Our question is which of 17 films with (11-20) faces has an electron affinity of 0.81 eV, allowing a tolerance of 0.10 eV. We calculate the electron affinity with HSE06@PBE in GPAW 26.7.0, one candidate after another. The geometry of each crystal was taken from a previous relaxation, which used PBE as its method. The table below lists the band gap of all candidates, taken from calculations done earlier.

| candidate | crystal structure | film | band gap (eV) |
|---|---|---|---|
| Mg2AsI(11-20) | R3m | 4.5 Å | 2.58 |
| SiGe(11-20) | wurtzite | 5.9 Å, H-capped | 2.83 |
| Al5Ga3In2N10(11-20) | – | 8 Å, In at the surface | 2.33 |
| BiSb(11-20) | – | 9 Å, Sb at the surface | 0.38 |
| CdPbTeSe(11-20) | R3m | 8.7 Å | 2.25 |
| AlGa2Sb3(11-20) | P3m1 | 4.4 Å | 1.65 |
| ZnCd2SeS2(11-20) | P3m1 | 8.3 Å | 2.57 |
| LaBiS3(11-20) | P3m1 | 4.6 Å | 2.31 |
| GaAlAs2(11-20) | R3m | 4.1 Å | 2.43 |
| MgSiO3(11-20) | R3c | 9.8 Å | 5.25 |
| ZnO(11-20) | wurtzite | 4.9 Å | 3.25 |
| BaSrF4(11-20) | R-3m | 6.4 Å | 7.17 |
| CdTe(11-20) | wurtzite | 4.7 Å | 2.88 |
| Ag2BrCl(11-20) | R-3m | 4.1 Å | 4.11 |
| Al3B3AsN5(11-20) | – | 9 Å, As at the surface | 2.54 |
| CsNaCl2(11-20) | R-3m | 8.9 Å | 5.69 |
| Si5Sn(11-20) | P3m1 | 6.0 Å, H-capped | 2.11 |

To choose among the candidates, we rely on earlier results for films with (11-20) faces. In those, a larger band gap has mostly been accompanied by a smaller electron affinity.

To get started, we calculate CdTe(11-20) and obtain 3.17 eV.

To bring the value down toward the target, we pick a crystal with a larger band gap, namely BaSrF4(11-20) with 7.17 eV. It yields 0.79 eV.

This crystal therefore meets the target of 0.81 eV within the tolerance, and the search stops after two runs.